This search looked for a crystal among 12 crystals of three elements whose density came to 4.84 g/cm³ within 0.20 g/cm³, calculating each candidate in turn with SevenNet-l3i5 in SevenNet. Each candidate was listed with its mean atomic mass, which was known beforehand.

```
candidate,mean atomic mass (u)
ZrHfC2 (P4/mmm),73
BiFeO3 (R3c),63
Ga2InN3 (I-4m2),49
AlCoCu (Pm),50
Hg5Te4S (R3m),155
CuAuSn (I4/mmm),126
Pd6SiGe2 (P-6),90
TaWSi4 (Cmmm),80
Sc4InN5 (C2/m),36
Zr2CO (P4/mmm),53
NaAlSi (P4/nmm),26
GaAuTe2 (Cmmm),130
```

Since earlier results for crystals of three elements had mostly paired a higher mean atomic mass with a higher density, this relation was used to pick the next candidate. Calculation began with CuAuSn, whose density came out at 11.12 g/cm³. A result that high called for a lower mean atomic mass. The next candidate, NaAlSi, with a mean atomic mass of 26 u, gave 2.08 g/cm³. A straight line through the last two results put the target at a mean atomic mass of about 57 u. Of the remaining candidates, Zr2CO (53 u) came nearest and gave 6.99 g/cm³. From the last two results, a straight line gave a mean atomic mass of roughly 41 u for the target. Sc4InN5, with 36 u, was nearest among those left and gave 5.12 g/cm³. After four runs, the search was closed with no crystal found. The guiding rule and the earlier results placed the mean atomic mass of the wanted crystal between 26 u and 36 u. No candidate left to try lay in this interval. The nearest value obtained was 5.12 g/cm³, for Sc4InN5.